We search among 11 crystals of four elements for one with a minimum direct gap of 2.723 eV within 0.100 eV, computing one candidate at a time with HSE06 in VASP. The structures come from a prior relaxation with PBEsol.

We start from the mean atomic mass, which is known for all candidates:

```
candidate     structure  mean atomic mass (u)
Sr2LaNbO6          I4/m                    50
TaNbCu6Te8        P-42m                   105
Al4SbAs2P            Cm                    51
Li2La2Ti3O10     I4/mmm                    35
ZrHfTi2O8            P2                    41
HgPbTeSe            R3m                   154
ScInPN              R3m                    51
YSc3In4N8          P3m1                    50
TiGe2SnO8          Cmmm                    37
BaTi2SnO6          Pmm2                    45
ZrSi2SnO8         I-4m2                    33
```

Among crystals of four elements, a higher mean atomic mass has mostly gone together with a smaller minimum direct gap in earlier results, and the search makes use of this.

We start with ScInPN. The calculation gives 1.376 eV.

Too low. Next comes ZrSi2SnO8, with a lower mean atomic mass of 33 u. We obtain 4.670 eV.

The last two results define a line that meets the target at a mean atomic mass of roughly 44 u. We choose BaTi2SnO6, with 45 u, and get 2.338 eV.

A straight line through the two latest results points to a mean atomic mass near 43 u. Of the candidates left, ZrHfTi2O8 (41 u) fits best. It gives 4.466 eV.

After four runs, we stop the search. Judging from the results and the rule that guides the search, the wanted crystal has a mean atomic mass between 41 u and 45 u. No remaining candidate has a mean atomic mass in this interval. Of the computed crystals, BaTi2SnO6 comes closest, with 2.338 eV.